The density of states near the Fermi level of Ti3TaSi8 (Amm2) as a function of share of Si replaced by Sb, and where it hits the target

Target: a density of states near the Fermi level of 0.402 states/eV per atom for Ti3TaSi8 (Amm2), with a tolerance of 0.007 states/eV per atom. The setting to vary is the share of Si replaced by Sb, and the calculations use PBE in VASP. Only the settings 0, 4.17, 6.25 and 12.5 % are available, so the search is limited to these values.

The search opens with a run at 0 %, which gives 0.353 states/eV per atom. The value from the first run, made at the extreme setting, is too low. With only one direction left, we take 6.25 % next. The result is 0.423 states/eV per atom. A linear estimate based on the last two runs gives 4.4 %. Next is 4.17 %, the closest available setting, with a result of 0.397 states/eV per atom. That result is close enough to the target of 0.402 states/eV per atom, and we stop after three runs.